The question here is at which thickness of a film with (110) faces the electron affinity of ZnO (zinc blende) reaches 4.884 eV, within 0.030 eV. Calculations with PBEsol in VASP 6.6.1 answer it. Since the calculations can only be done at 4.8, 6.5, 8.1 and 9.7 Å, the question really comes down to which of these settings gets closest.

I started at 6.5 Å, which gives 4.688 eV. That is too low, and one run alone does not tell which way to go, so the second run is at 4.8 Å. It gives 4.402 eV. The value moved away from the target, so I went the other way, to 8.1 Å, which gives 4.779 eV. Moving in the same direction was correct but did not go far enough. At 9.7 Å, further along, the value is 4.903 eV. Since this is within the tolerance, the search is finished, with four runs in total.